Our goal here is a density of 11.870 g/cm³ for Ta2VC3 (P-3m1), within 0.006 g/cm³. We vary the strain along [0001] under uniaxial stress and calculate each setting with MACE-MPA-0 in MACE 0.3.16. The settings we can actually compute are -2.4, -1.6, -0.8 and 0 %, and that is the full list.

Running first at 0 %, we get 11.828 g/cm³. Right now we are too low. Here the physics helps: stretching a crystal usually lowers its density. That points us to -1.6 %, which gives 11.911 g/cm³. Fitting a straight line to the last two results, we land at roughly -0.81 %. The closest setting is -0.8 %, and there we get 11.870 g/cm³. Close enough: the result sits within the tolerance, so the search ends here.

The table below lists every run from above, in the order we ran them.

| strain (%) | density (g/cm³) |
|---|---|
| 0 | 11.828 |
| -1.6 | 11.911 |
| -0.8 | 11.870 |